A crystal with a mean nearest-neighbour distance of 2.05 Å within 0.03 Å is sought among 14 crystals that contain nitrogen. The calculations, performed one candidate at a time, employ PET-MAD-S 1.6+D3(BJ) in UPET. The table below lists the previously known mean atomic mass of each candidate.

| candidate | mean atomic mass (u) |
|---|---|
| Ca3Ga2N4 (C2/c) | 35.1 |
| ScGaN2 (C2/m) | 35.7 |
| Y2Sc2GaInN6 (C2) | 44.7 |
| SrLi4N2 (I4_1/amd) | 20.5 |
| AlB3N4 (Cm) | 14.4 |
| Li5NCl2 (R-3m) | 15.0 |
| ScAlInN3 (P2_1) | 38.1 |
| GaN (rock salt) | 41.9 |
| H2C9S2N2Cl2 (P-1) | 16.1 |
| YSc2InN4 (I-4m2) | 43.7 |
| Sr2H3Se6N (P-62m) | 55.5 |
| YGaIn2N4 (Cm) | 55.5 |
| LiC2N3 (Cmcm) | 12.2 |
| AlB7N8 (Cm) | 13.4 |

Among crystals that contain nitrogen, previous calculations indicate that a higher mean atomic mass generally accompanies a larger mean nearest-neighbour distance, and the selection is made accordingly.

1. The first candidate is YSc2InN4, with a calculated mean nearest-neighbour distance of 2.25 Å.
2. This result is too high, so a crystal with a lower mean atomic mass is chosen next: Ca3Ga2N4, with a mean atomic mass of 35.1 u. It gives 2.11 Å.
3. The result being too high, the search proceeds to SrLi4N2, whose mean atomic mass of 20.5 u is lower. It returns 2.05 Å.

This crystal is therefore the one sought, and the search ends after three runs.